**Search over pressure for a target lattice parameter a of In3Ag2Au3Pd4 (P-3m1)**

Which pressure gives In3Ag2Au3Pd4 (P-3m1) a lattice parameter a of 4.53 Å, to within 0.01 Å? This is determined by calculations with PBEsol in VASP. No settings other than 0, 3, 6, 9 and 12 GPa can be run.

The search begins at 0 GPa, which gives 4.56 Å. Value too high. The correction follows from the fact that pressure usually shortens the lattice parameters, so 3 GPa is run next and gives 4.53 Å. That meets the target of 4.53 Å. Search complete.